For 10 crystals that contain gallium, the minimum direct gap is computed one by one with SCAN using VASP, until a value of 1.06 eV within 0.06 eV is found.

Values of the volume per atom are available for all candidates from earlier calculations. They are set out in the following table.

```
candidate   structure  volume per atom (Å³)
Ga4As3P         P-43m                  22.0
Ga5SbAs2P2       Imm2                  22.8
Ga3InN4         P-4m2                  12.3
GaIn3N4          P3m1                  14.5
GaB2PN2          P3m1                   9.7
GaP          wurtzite                  20.2
GaN         rock salt                   9.4
Ga3InAs4        P-4m2                  24.0
AlGaO3         I4/mcm                   9.3
LuGaO3            R3m                  12.6
```

Earlier results for crystals that contain gallium show that a larger volume per atom mostly goes with a smaller minimum direct gap. This is used to guide the choice of candidates.

The first candidate is GaN, and its minimum direct gap comes out as 3.31 eV.

As the value lies above the target, Ga3InAs4 is selected, having a larger volume per atom of 24.0 Å³. It gives 0.35 eV.

By a straight line through the last two points, the target lies near a volume per atom of 20.5 Å³. GaP, with 20.2 Å³, comes closest and gives 1.68 eV.

A straight line through the last two results puts the target at a volume per atom of about 22.0 Å³. Of the remaining candidates, Ga4As3P comes nearest (22.0 Å³) and gives 1.03 eV.

The target, 1.06 eV, is met by this crystal, which is therefore the one sought.